### Finding the biaxial strain in the (100) plane that gives Cu3Au7 (C2) a target in-plane stress

At which biaxial strain in the (100) plane does the in-plane stress of Cu3Au7 (C2) come to 1.922 GPa, within 0.300 GPa? Calculations with SevenNet-l3i5 in SevenNet answer the question. The data set contains runs at -3, -1.5, +1.5 and +3 % only.

Starting at +3 %, the calculation gives 3.384 GPa.
The value so far is too high. Since more stretching needs more tensile stress, the search moves to -1.5 %, which gives -1.825 GPa.
From a linear estimate through the last two points, the target lies near +1.7 %. We take +1.5 %, the nearest setting, and get 1.833 GPa.
That matches the target of 1.922 GPa within the tolerance, and the search ends after three runs.